Using rigid-ion Morse in LAMMPS, we search for the biaxial strain in the (110) plane at which BaCaTi2O6 (P4/mmm) has an in-plane stress of -8.7 GPa, to within 0.9 GPa. Calculations are available only at -2.4, -1.2, +1.2 and +2.4 %.

We begin at +2.4 %, which gives 7.7 GPa. It is known that more stretching needs more tensile stress. As the result was too high, the search moved to +1.2 % and obtained 4.0 GPa.

The linear estimate from the last two runs places the target near -2.9 %. We run at -2.4 %, the closest available setting, and obtain -9.3 GPa. This value falls within the tolerance, and no further runs are needed.

The table below lists every run described above, in chronological order.

| strain (%) | in-plane stress (GPa) |
|---|---|
| 2.4 | 7.7 |
| 1.2 | 4.0 |
| -2.4 | -9.3 |